### A screen of crystals that contain indium by density

Our aim was to find a candidate among 11 crystals that contain indium with a density within 0.1 g/cm³ of 10.5 g/cm³. The calculations were done one crystal at a time in MACE 0.3.16 with MACE-MPA-0. The table below lists the mean atomic mass of each candidate, which we already know.

| candidate | mean atomic mass (u) |
|---|---|
| InCo4AuSe8 (F-43m) | 84.2 |
| LiInGe (half-Heusler) | 64.8 |
| Al2GaIn3As6 (P-4m2) | 76.5 |
| Al3Ga2In3N8 (Pm) | 42.3 |
| AlGa2InAs4 (R3m) | 72.6 |
| In3Pd8Sb (P-6m2) | 109.8 |
| KIn2SbC (P4mm) | 80.5 |
| V2InC (P6_3/mmc) | 57.2 |
| Li4InAu2Sn (R3m) | 81.9 |
| YSc4InN6 (Amm2) | 39.0 |
| InBP2 (P3m1) | 46.9 |

Earlier results for crystals that contain indium show that those with a higher mean atomic mass mostly have a higher density. We used this to guide which candidate to try. The first candidate is AlGa2InAs4, and its density comes out as 4.8 g/cm³. The result is too low. In3Pd8Sb, with a mean atomic mass of 109.8 u, is a candidate with a higher mean atomic mass, and it gives 10.5 g/cm³. Since this is within the tolerance of the target, we can stop here.